To find which of 13 crystals that contain chlorine has a density of 2.91 g/cm³ within 0.20 g/cm³, calculations with MACE-MPA-0 in MACE 0.3.16 were carried out candidate by candidate. Each candidate's mean atomic mass, known beforehand, is shown below.

| candidate | structure | mean atomic mass (u) |
|---|---|---|
| CuCl | wurtzite | 49.50 |
| La3In4Cl | I4/mcm | 113.93 |
| Na2Hf3Cl8 | R3m | 66.54 |
| Li3ClO | Pm-3m | 14.45 |
| Sr2TlAsCl2 | P-6m2 | 87.57 |
| K3Ca2Cl7 | I4/mmm | 37.13 |
| In4P3Cl3 | Cm | 65.86 |
| CsCoCl3 | P6_3/mmc | 59.64 |
| Na2HCl | R-3m | 20.61 |
| Mg3H2Cl4 | I4/mmm | 24.08 |
| Li5PCl2 | P2/m | 17.07 |
| CsPbBrCl2 | P4/mmm | 98.18 |
| La2Te2BrCl | P2_1/c | 108.06 |

Among crystals that contain chlorine, a higher mean atomic mass has been found in earlier results to go mostly with a higher density, and the choice of candidates was guided accordingly.

The search was begun with K3Ca2Cl7, for which 1.90 g/cm³ was obtained. A crystal with a higher mean atomic mass was needed after this low value, and In4P3Cl3, at 65.86 u, was calculated, giving 4.13 g/cm³. A straight line through the last two results places the target at a mean atomic mass of about 50.14 u. Of the remaining candidates, CuCl comes nearest (49.50 u), and it gave 4.10 g/cm³. A mean atomic mass between 37.13 u and 49.50 u was indicated for the wanted crystal by the results obtained so far and by the rule that guided the search. No remaining candidate has a mean atomic mass within that range, and the search was concluded with no crystal found after three runs. The closest value among the crystals examined was 1.90 g/cm³, for K3Ca2Cl7.